Which strain along [001] under uniaxial stress gives SiO2 (P4_2/mnm) a band gap of 7.631 eV, within 0.020 eV? Calculations with G0W0@LDA, carried out in ABINIT 10.8.3, settle this. The geometries used here come from an earlier relaxation with PBE. Calculations are available only at -1, 0, +1 and +2 %.

At +1 %, the first calculation gives 7.470 eV. Since the value is too low and one run gives no trend, a further run follows at 0 %. It gives 7.621 eV. This result is within the tolerance. No further run is needed.